# Finding the right basal-plane lattice thermal conductivity at 300 K among crystals that contain antimony

The goal was to find, among 15 crystals that contain antimony, a crystal with a basal-plane lattice thermal conductivity at 300 K of 305.6 W/(m K), give or take 8.0 W/(m K). Candidates were calculated one by one with PBEsol in the unnamed code.

The Debye temperature of the candidates had been calculated before, and the values appear in the table below.

```
candidate	structure	elastic Debye temperature (K)
AlGa4Sb5	R3m	260.64
Ga4In3Sb7	R3m	218.89
B3SbAsP	P3m1	644.13
Al5Sb4As	R3m	294.98
Ga5SbAsP3	R3m	346.29
Al5SbAsP3	R3m	417.54
Ga5In3Sb8	I-4m2	219.17
Ga5InSb6	P3m1	238.33
Al2GaInSb4	P3m1	241.30
Ga7Sb2As2P3	R3m	332.06
AlGa4Sb5	I-4m2	260.91
Al2GaSbAs2	P3m1	318.95
In2SbAs	P3m1	208.13
B5SbAs3P	R3m	658.05
Al6SbAs3P2	P3m1	386.06
```

This rule held for crystals that contain antimony in earlier results: those with a higher Debye temperature mostly had a higher basal-plane lattice thermal conductivity at 300 K. It shaped the order of the search.

The first candidate was Ga5InSb6, with a basal-plane lattice thermal conductivity at 300 K of 12.5 W/(m K). The value was too low, pointing to a higher Debye temperature. The next candidate, B3SbAsP with 644.13 K, gave 199.5 W/(m K). Too low, and the search moved to a higher Debye temperature, choosing B5SbAs3P (658.05 K), which gave 305.2 W/(m K). This crystal met the target, and the search ended there.